### Which biaxial strain in the (0001) plane brings WS2 (P6_3/mmc) to the target volume per atom?

We want the biaxial strain in the (0001) plane that brings the volume per atom of WS2 (P6_3/mmc) to 17.4 Å³, allowing 0.1 Å³ either way. Calculations with PBE+D3(BJ) in VASP 6.6.1 settle this. Calculations are only available at the following settings: -2, -1, 0, +1 and +2 %.

Our first run is at +2 % and gives 18.0 Å³.

With the value too high at this point, the physics helps: stretching a crystal usually gives it more volume. Following that, the next setting is 0 %, which gave 17.4 Å³. This is close enough to the target of 17.4 Å³, and the search ends after two runs.